There are 9 hafnium vacancies to choose from. We want one with a defect formation energy of 5.142 eV, give or take 0.300 eV. We calculate one candidate at a time with PBE in Quantum ESPRESSO.

The following table gives the maximum shift of a host atom of every candidate, taken from earlier calculations.

```
candidate  crystal structure                                              defect  max. shift of a host atom (Å)
HfO2                P4_2/nmc                        Hf vacancy, cell of 23 atoms                          0.210
Hf                       fcc                        Hf vacancy, cell of 26 atoms                          0.054
ZrHf                 WC type                        Hf vacancy, cell of 35 atoms                          0.030
Hf4C3N                 Pm-3m          Hf vacancy (next to 6 C), cell of 31 atoms                          0.070
Hf2TiCN2                P3m1  Hf vacancy (next to 3 C and 3 N), cell of 23 atoms                          0.110
HfNbN2                 P-6m2                        Hf vacancy, cell of 35 atoms                          0.083
HfTi3N4                 R-3m                        Hf vacancy, cell of 31 atoms                          0.085
Zr2HfCN2                P3m1                        Hf vacancy, cell of 23 atoms                          0.141
HfN                rock salt                        Hf vacancy, cell of 31 atoms                          0.057
```

Earlier results for hafnium vacancies show a trend. Those with a larger maximum shift of a host atom mostly have a higher defect formation energy. I used this to choose the next candidate.

We start with the Hf vacancy in HfTi3N4. The result is 2.105 eV. The value is too low, so the next crystal needs a larger maximum shift of a host atom. We try the Hf vacancy in Zr2HfCN2 (0.141 Å) and get 5.134 eV. The value is close enough to 5.142 eV. This crystal is the answer.